Using PBEsol in Quantum ESPRESSO, we calculate the density of 12 crystals that contain silicon one by one until a value of 4.754 g/cm³, within 0.300 g/cm³, is found. Before the search begins, the mean atomic mass is known for all candidates. The values are listed below.

| candidate | mean atomic mass (u) |
|---|---|
| ZrPt4MoSi6 (Pm) | 94.7 |
| NiIr3Si4 (R3) | 93.5 |
| Ir2Si2Ge (I4/mmm) | 102.6 |
| Mn3W2Si (P6_3/mmc) | 93.4 |
| W2SiGeO8 (Cmmm) | 49.7 |
| PtSi2 (fluorite) | 83.8 |
| Zn2SiGeN4 (Pc) | 35.9 |
| Hf2Co4SiGe (P4/mmm) | 86.7 |
| ZrSi2N4 (spinel) | 29.1 |
| TiTaSiC (R3m) | 67.2 |
| Al2Fe3Si3 (P-1) | 38.2 |
| HfTi7Si7Ge (Pm) | 48.9 |

For crystals that contain silicon, earlier results indicate that the density is mostly higher where the mean atomic mass is higher. The choice of candidates follows this trend.

The first candidate is W2SiGeO8. Its density is 8.372 g/cm³.

Too high. Following the rule of thumb, we move to a lower mean atomic mass and calculate ZrSi2N4 (29.1 u), which gives 4.840 g/cm³.

This value lies within the tolerance of the target, so this crystal is the one we were looking for.